## Setting the lattice parameter c of Co2CuAg3 (P2/m) through the pressure

For Co2CuAg3 (P2/m), the aim is to find the pressure at which the lattice parameter c becomes 6.5550 Å, within 0.0040 Å. This was done with PBEsol, using VASP. Keep in mind that we can run it at 0, 1.5, 3 and 4.5 GPa, and at no other setting.

I started at 0 GPa, which gave 6.6117 Å.
The value so far is too high. Since pressure usually shortens the lattice parameters, the next setting belongs on the side that corrects this, so I tried 3 GPa, which gives 6.5644 Å.
Since the last step helped but didn't go far enough, I continued to 4.5 GPa. The result was 6.5428 Å.
So no available setting works here. The results for the neighbouring settings 3 GPa and 4.5 GPa bracket 6.5550 Å, but both miss the tolerance. 3 GPa is the closer one, giving 6.5644 Å. If we join the two results with a straight line, it reaches 6.5550 Å at about 3.7 GPa.

The runs described so far are listed below in the order they were made.

| pressure (GPa) | c (Å) |
|---|---|
| 0 | 6.6117 |
| 3 | 6.5644 |
| 4.5 | 6.5428 |